Question: at what pressure does the lattice parameter c of H4CSN2 (Pnma) reach 5.337 Å, within 0.010 Å? I answered this with rVV10 calculations in the unnamed code. The setting can only take the values 0, 1.5, 3 and 4.5 GPa.

First run, at 0 GPa: 5.363 Å.
The last value is too high, and pressure usually shortens the lattice parameters. The next setting is therefore 1.5 GPa, with a result of 5.292 Å.
Neither 0 GPa nor 1.5 GPa gets within the tolerance, although the two are neighbours and their results enclose 5.337 Å. Closest: 0 GPa (5.363 Å). If the value varied linearly between them, the target would be reached at about 0.5 GPa.